### Which of the films with (100) faces that contain oxygen meets the net spin moment per atom target

This search goes through 9 films with (100) faces that contain oxygen, one at a time, until one shows a net spin moment per atom of 0.124 μB within 0.020 μB. Method: PBEsol in SIESTA 5.4.2.

The candidates, with density of states near the Fermi level as known from earlier calculations:

```
candidate      crystal structure                    film  DOS within 0.2 eV of the Fermi level (states/eV per atom)
VO2(100)                P4_2/mnm                   9.1 Å                                                        0.4
TiVO4(100)                 I-4m2                   5.6 Å                                                        0.3
BaFe2S2O(100)               Pmmn                   7.7 Å                                                        0.5
VGeO4(100)                  Cmmm                   9.5 Å                                                        0.3
Cr2SeO3(100)                   –  9 Å, Se at the surface                                                        0.4
CaVO3(100)                     –   8 Å, O at the surface                                                        0.3
CoSb2O6(100)            P4_2/mnm                   7.0 Å                                                        0.4
Cr2SO3(100)                    –   9 Å, S at the surface                                                        0.4
CrO2(100)                      –   9 Å, O at the surface                                                        0.4
```

In films with (100) faces that contain oxygen, density of states near the Fermi level is a useful guide, since earlier results mostly pair a higher density of states near the Fermi level with a larger net spin moment per atom.

The search begins with CoSb2O6(100), whose net spin moment per atom is 0.346 μB.

Since the value is too high, TiVO4(100) is tried next for its lower density of states near the Fermi level of 0.3 states/eV per atom. It gives 0.128 μB.

That matches the target of 0.124 μB within the tolerance. Search done after two runs.